Locating the share of Cr replaced by Mo at which Cr (bcc) reaches the wanted lattice parameter a

Task for Cr (bcc): tune the share of Cr replaced by Mo until the lattice parameter a hits 2.9970 Å, within 0.0200 Å. All runs use PET-OMAD-S in UPET 0.3.1. The setup allows runs at 0, 25, 50, 75 and 100 % and at no other settings.

We begin with 100 %, which yields 3.1300 Å. The first run sits at an end of the available settings and comes out too high. That leaves settings on one side only. Next is 75 %, which gives 3.0624 Å. We fit a straight line to the last two runs, which hits the target near 51 %. The run at 50 %, closest to that, gives 2.9840 Å. This is within the tolerance, so the search stops here.